Goal: find the pressure at which the lattice parameter a of TiSi2 (Fddd) reaches 4.719 Å, within 0.006 Å. Calculations with r2SCAN in the unnamed plane-wave code answer this. Calculations are available at 0, 3, 6 and 12 GPa and at no other settings.

Run one is at 0 GPa and gives 4.780 Å. Next run: 3 GPa, chosen because the value is too high and pressure usually shortens the lattice parameters. It gives 4.749 Å. Following a straight line through the last two runs, about 5.9 GPa should hit the target. At 6 GPa, the nearest setting available, the result is 4.720 Å. This is within the tolerance, so the search ends.